### Selecting the pressure for a given density in TaN (rock salt)

For TaN (rock salt), the pressure is to be found at which the density equals 15.72 g/cm³ within 0.02 g/cm³. To this end, a series of calculations is performed in the unnamed code with HSE06. Runs were possible at 0, 2.5, 5 and 7.5 GPa only, and the discussion below is confined to these settings.

A first run is made at 5 GPa, yielding 15.62 g/cm³. At 7.5 GPa, the calculation gives 15.71 g/cm³. This setting was selected because the preceding value was too low and because pressure raises the density. The result agrees with the target of 15.72 g/cm³ to within the tolerance, so no further runs are required.